In this section, the biaxial strain in the (001) plane was sought at which the density of Cu (fcc) reached 9.31 g/cm³ to within 0.01 g/cm³. The runs were made with r2SCAN in the unnamed code. Calculations could be performed at -2.4, -1.6, -0.8 and 0 %, and at these settings alone.

A first run was made at -2.4 %. It gave 9.37 g/cm³.
The current result was too high. As stretching a crystal usually lowers its density, the setting was moved to -0.8 %, where the value came out at 9.26 g/cm³.
A straight line through the two most recent runs met the target at roughly -1.53 %. Since -1.6 % was the nearest available setting, it was taken next. It gave 9.31 g/cm³.
This result met the target of 9.31 g/cm³ within the tolerance, which ended the search after three runs.